This page records a search for the thickness of a film with (11-20) faces at which the band gap of GaInF6 (R-3) comes to 3.9 eV, with a tolerance of 0.1 eV. All runs use GAM in VASP 6.6.1. Structures were not relaxed in these runs but taken from a prior relaxation with r2SCAN. The runs are restricted to 5.2, 7.8, 10.3 and 12.9 Å. No other settings can be used.

Starting at 7.8 Å, the result is 3.6 eV. That falls short of the target. To find out which way to go, we add a run at 5.2 Å, and it gives 4.0 eV. The result lies within the tolerance, which ends the search after two runs.